**The mean nearest-neighbour distance of SnTeSe (single layer) as a function of biaxial strain in its plane**

To pin down the biaxial strain in its plane at which SnTeSe (single layer) had a mean nearest-neighbour distance of 2.8602 Å, within 0.0010 Å, a series of rev-vdW-DF2 runs was made in VASP. Only a fixed set of settings was available for the simulations: 0, +1, +2 and +3 %.

The first run, at +3 %, gave 2.8654 Å.
The value so far was too high. Since stretching a crystal usually moves its atoms apart, the next run used +2 %, which gave 2.8604 Å.
The value was within the tolerance of the target, which ended the search after two runs.